### Which of the crystals that contain oxygen has the band gap we need

The question for this entry: which of 11 crystals that contain oxygen has a band gap of 1.240 eV, within 0.200 eV? We calculate the band gap with PBE in Quantum ESPRESSO, one candidate at a time.

The table below lists the formation energy of each candidate, taken from earlier calculations.

```
candidate	formation energy (eV/atom)
KInH2O2 (Amm2)	-1.002
MgCd4O5 (R3m)	-1.275
AlAgMo2O8 (P2)	-1.840
La2LuScO6 (Cm)	-3.444
NaLiFe2O4 (P2/m)	-1.453
Sr2TaInO6 (C2/m)	-2.661
LuAlO3 (R-3c)	-3.293
KLaHfTiO6 (F-43m)	-3.087
ZrHfTi2O8 (C2/m)	-3.205
LaYTa2O8 (P1)	-3.119
AuSn2AsO6 (Pmm2)	-0.906
```

For crystals that contain oxygen, earlier results show a band gap that is mostly smaller where the formation energy is higher. We let this guide which candidate to try.

Our first calculation is for KLaHfTiO6: 2.397 eV. Too high. The next candidate is Sr2TaInO6, with a higher formation energy of −2.661 eV/atom, and it gives 3.829 eV. With Sr2TaInO6 we went further from the target instead of closer. The formation energy clearly does not decide everything, but we continue. To bring the value down we choose a higher formation energy: MgCd4O5 has −1.275 eV/atom and gives 0.000 eV. From the two latest results, a straight line gives a formation energy of roughly −1.724 eV/atom. Among those left, AlAgMo2O8 is nearest with −1.840 eV/atom, and its result is 1.042 eV. That is within the tolerance, so this is the crystal we were looking for.